This example shows how to search 8 crystals of four elements for a maximum zone-centre phonon frequency without LO shift of 387.2 cm⁻¹, to within 20.0 cm⁻¹, by calculating the maximum zone-centre phonon frequency without LO shift of one candidate at a time with PBE in VASP 6.6.1.

Earlier calculations give the bulk modulus for every candidate, as shown here.

| candidate | structure | bulk modulus (GPa) |
|---|---|---|
| Na2LiSbI6 | P4/m | 13 |
| In3SbAsP | Cm | 47 |
| Zn2Cd2TeS3 | P3m1 | 51 |
| Al4SbAs2P | Pm | 65 |
| CdHgTeSe | Pmm2 | 39 |
| Sc2AlInN4 | P2/m | 197 |
| Ba2ZnSeO6 | Fm-3m | 115 |
| AlGaBiSb | R3m | 41 |

Among crystals of four elements, a higher bulk modulus has mostly gone with a higher maximum zone-centre phonon frequency without LO shift in earlier results, and this helps us decide what to try next.

First, Zn2Cd2TeS3: the calculation gives 312.3 cm⁻¹. We are below the target, so we go to Al4SbAs2P, whose bulk modulus is higher at 65 GPa. This gives 389.3 cm⁻¹. This is within the tolerance, so this crystal is the one we were looking for.